**Finding the thickness of a film with (010) faces that gives ScTaPt2 (Amm2) a desired mean nearest-neighbour distance**

Calculations with PBEsol in Quantum ESPRESSO are used to determine the thickness of a film with (010) faces at which ScTaPt2 (Amm2) reaches a mean nearest-neighbour distance of 2.614 Å, allowing a deviation of 0.002 Å. Calculations are available only at 4.4, 5.8, 7.3 and 8.7 Å, so the answer can be given only in terms of these settings.

The search begins at 7.3 Å, where the calculation yields 2.646 Å.

This is too high, and a single run does not show in which direction the setting should move, so a second run is made at 5.8 Å, giving 2.615 Å. Since this agrees with the target of 2.614 Å within the tolerance, no further runs are needed.